Runs with PET-OMat-S in UPET 0.3.1 determine at which share of Pb replaced by Sr the lattice parameter a of SnPbO2 (single layer) comes to 4.084 Å, within 0.010 Å. Calculations can be run at 0, 33.3, 66.7 and 100 % only.

Starting at 33.3 % gives 4.011 Å. Too low, with no direction known from one run. A second run at 0 % yields 3.958 Å. A linear estimate through the last two results gives about 79 %. Nearest available is 66.7 %: 4.080 Å. The result is within the tolerance, and the search stops.